Finding the right biaxial strain in its plane for a chosen effective hole mass in Mo2SeS3 (single layer)

We look for the biaxial strain in its plane that gives Mo2SeS3 (single layer) an effective hole mass of 1.475 mₑ, within 0.010 mₑ. Each run is a GFN1-xTB calculation in tblite. Runs were possible at a fixed set of settings only. These were -0.8, 0, +0.8 and +1.6 %.

At +0.8 %, the calculation gives 1.266 mₑ. This falls short of the target. A single run cannot show the trend, so we test 0 %. It gives 1.357 mₑ.

A linear estimate from the last two results points to about -1.04 %. We run the closest setting, -0.8 %, and get 1.478 mₑ. That is within the tolerance, and the search ends.